### Picking one of the crystals that contain hafnium by its formation energy

Out of 11 crystals that contain hafnium, we wanted the one whose formation energy is -1.7097 eV/atom, give or take 0.0800 eV/atom. Each candidate was calculated in turn with r2SCAN, using GPAW. Before starting, we already had the mean atomic mass for all candidates, given in the following table.

```
candidate,structure,mean atomic mass (u)
Hf4Ti2SiGeO16,P-4m2,49
HfW2Mo3C6,P3m1,76
ZrHf4NbN6,P3m1,82
ZrHfCo4,F-43m,84
HfGeO4,P4/mmm,53
Zr7HfC3N5,Cm,58
HfGeO3,cubic perovskite,60
Hf3Ta3C2N,P3,124
ZrHf4N5,Immm,88
HfTaNbC3,Imm2,81
ZrHfTa2Si4,Pmm2,93
```

The choice is guided by earlier results for crystals that contain hafnium: in those, a higher mean atomic mass mostly came with a higher formation energy. The first candidate is Hf4Ti2SiGeO16, and its formation energy comes out at -3.2620 eV/atom. Since the value falls short, the next candidate is ZrHf4NbN6, whose mean atomic mass of 82 u is higher. The result is -1.7798 eV/atom. This is close enough to the target of -1.7097 eV/atom, so the search ends here, after two runs.